## Selecting from crystals of space group Pm by target bulk modulus

One candidate at a time, the bulk modulus of 13 crystals of space group Pm is calculated with SevenNet-0 in SevenNet until one comes to 192.1 GPa within 4.0 GPa. Earlier calculations give the following volume per atom for each candidate.

| candidate | volume per atom (Å³) |
|---|---|
| CoPdSi | 12.8 |
| Co3Ni4PtSi4 | 11.4 |
| Pd2Pt2Si3Ge | 15.7 |
| PdIrSiGe | 15.7 |
| TaNbAsP | 17.0 |
| CuAgPdSn | 16.7 |
| NiAg4PdSn2 | 17.7 |
| TiNb2Al5Co4 | 14.0 |
| PdRu3SiGe3 | 15.2 |
| ZrHf2Ta3Sb2 | 20.0 |
| Be7HgTe8 | 24.2 |
| NiPdPt2Si4 | 14.5 |
| Fe2Co3Ni6Pt | 11.3 |

In crystals of space group Pm, as earlier results show, a lower bulk modulus mostly accompanies a larger volume per atom. The search uses this as a guide.

First comes NiAg4PdSn2. Its bulk modulus is 94.6 GPa. As the value is below the target, Co3Ni4PtSi4 is chosen next for its smaller volume per atom of 11.4 Å³. It yields 189.8 GPa. The result is close enough to the target, and the search among crystals stops here.